Using PBE in the unnamed plane-wave code, we search for the pressure that brings the shortest interatomic distance of Be (hcp) to 2.160 Å, accepting any result within 0.007 Å. The setup allows runs at -2, -1, 0, 0.9, 2.1, 4.5, 9, 15, 22.5 and 30 GPa only, and nothing in between.

A first run at 0 GPa yields 2.209 Å. Our current value was too high. Physics helps here: pressure usually brings the atoms closer together. That fixes the side of the next setting, 15 GPa, and the run there gave 2.138 Å. Taking a straight line through the last two runs, we expect the target near 10.35 GPa. The run at 9 GPa, the nearest setting available, gives 2.163 Å. The value is within the tolerance, and we stopped the search at this point, after three runs in total.

Here is the full list of runs described in this section, in the order in which they were carried out.

```
pressure (GPa),shortest distance (Å)
0,2.209
15,2.138
9,2.163
```